This search looks among 10 crystals that contain aluminium for an effective electron mass of 0.42 mₑ within 0.01 mₑ. Each candidate is calculated in turn with r2SCAN in the unnamed plane-wave code.

Listed here is band gap for the candidates, as found in earlier calculations.

<table>
<tr><th>candidate</th><th>band gap (eV)</th></tr>
<tr><td>AlGaTeS2 (Cc)</td><td>2.410</td></tr>
<tr><td>AlGa2Sb3 (I-4m2)</td><td>0.782</td></tr>
<tr><td>AlInAg2Te4 (P222_1)</td><td>1.037</td></tr>
<tr><td>Al6As5P (P3m1)</td><td>2.021</td></tr>
<tr><td>Al4CdAs4Te (R3m)</td><td>1.114</td></tr>
<tr><td>AlInCd2O5 (P6_3/mmc)</td><td>0.760</td></tr>
<tr><td>Zn2AlCuTe4 (I-42m)</td><td>1.639</td></tr>
<tr><td>AlIn2N3 (Immm)</td><td>1.391</td></tr>
<tr><td>AlIn3O6 (Cm)</td><td>1.790</td></tr>
<tr><td>AlSb (zinc blende)</td><td>1.510</td></tr>
</table>

In earlier results for crystals that contain aluminium, band gap and effective electron mass mostly rise together: a larger band gap goes with a larger effective electron mass. This guides the choice.

The first candidate is Al6As5P, with an effective electron mass of 0.39 mₑ. Too low. Next is AlGaTeS2, whose band gap of 2.410 eV is larger, with a result of 0.42 mₑ. The target of 0.42 mₑ is met by AlGaTeS2, with 0.42 mₑ, after two runs.